The aim is a crystal among 9 crystals of three elements whose net spin moment per atom is 0.60 μB, within 0.05 μB. The net spin moment per atom is obtained with PBE in VASP 6.6.1 for one candidate after another.

The table lists the density of states near the Fermi level of each candidate from earlier calculations.

| candidate | structure | DOS within 0.2 eV of the Fermi level (states/eV per atom) |
|---|---|---|
| ZnFeSn8 | C222 | 0.5 |
| CuSnO3 | C2/m | 0.4 |
| Mn5Co3Pt2 | P4/mmm | 0.9 |
| TiCrC2 | P4/mmm | 0.6 |
| La2Al3Fe | R-3m | 0.9 |
| Ce2SO2 | P-3m1 | 1.8 |
| ScCoPd | Imma | 0.9 |
| Fe2Co3Pt3 | R3m | 1.1 |
| Cr2MoSn6 | C222 | 0.7 |

Earlier data on crystals of three elements show that the net spin moment per atom is mostly larger where the density of states near the Fermi level is higher. This holds for crystals of three elements and directs the search.

1. A first calculation for Mn5Co3Pt2 yields 2.04 μB.
2. The result exceeds the target. CuSnO3, whose density of states near the Fermi level is lower at 0.4 states/eV per atom, follows and gives 0.20 μB.
3. A linear estimate from the last two results gives a density of states near the Fermi level of about 0.5 states/eV per atom. Of the remaining candidates, ZnFeSn8 (0.5 states/eV per atom) is closest. It yields 0.08 μB.
4. Contrary to the rule, ZnFeSn8 leads away from the target. The density of states near the Fermi level alone does not decide the outcome, and the search continues. Since the value is below the target, Cr2MoSn6 is chosen for its higher density of states near the Fermi level of 0.7 states/eV per atom. Its result is 0.57 μB.

The crystal matches the target of 0.60 μB. The search ends after four runs.